The task is to find, among 12 films that contain bismuth, one with a minimum direct gap of 1.08 eV ± 0.10 eV. The candidates are calculated one after another with r2SCAN in the unnamed code. Earlier calculations have already determined the mean nearest-neighbour distance of each candidate. These values are listed here.

<table>
<tr><th>candidate</th><th>crystal structure</th><th>film</th><th>mean nearest-neighbour distance (Å)</th></tr>
<tr><td>Li9Bi2Sb(001)</td><td>Immm</td><td>14.0 Å</td><td>2.769</td></tr>
<tr><td>Na3Bi(110)</td><td>Fm-3m</td><td>16.1 Å</td><td>3.177</td></tr>
<tr><td>CaZnBiF(100)</td><td>P4/nmm</td><td>4.2 Å</td><td>2.416</td></tr>
<tr><td>BiAsSe(110)</td><td>Pnma</td><td>8.7 Å</td><td>2.618</td></tr>
<tr><td>GaBiTeO6(11-20)</td><td>P312</td><td>5.2 Å</td><td>1.891</td></tr>
<tr><td>LaBiTe2O(110)</td><td>P4/nmm</td><td>8.5 Å</td><td>2.635</td></tr>
<tr><td>CdSiBi2(110)</td><td>I-42d</td><td>11.5 Å</td><td>2.723</td></tr>
<tr><td>Sr2ZnBiP(010)</td><td>P2_1/m</td><td>8.9 Å</td><td>2.591</td></tr>
<tr><td>NbBiO4(110)</td><td>Cmc2_1</td><td>11.3 Å</td><td>1.976</td></tr>
<tr><td>BaSrBiCl(110)</td><td>P4/mmm</td><td>13.2 Å</td><td>3.275</td></tr>
<tr><td>BaAgBi(11-20)</td><td>P6_3/mmc</td><td>4.9 Å</td><td>2.978</td></tr>
<tr><td>SrBiClO2(100)</td><td>Cmcm</td><td>5.7 Å</td><td>2.368</td></tr>
</table>

For films that contain bismuth, earlier results suggest that a larger mean nearest-neighbour distance usually comes with a smaller minimum direct gap, so the choice follows that trend. We start with Li9Bi2Sb(001), which gives 1.22 eV. A candidate with a larger mean nearest-neighbour distance should bring the value down. The next one is BaAgBi(11-20), whose mean nearest-neighbour distance is 2.978 Å, and it gives 1.01 eV. This crystal is the one sought, and the search ends.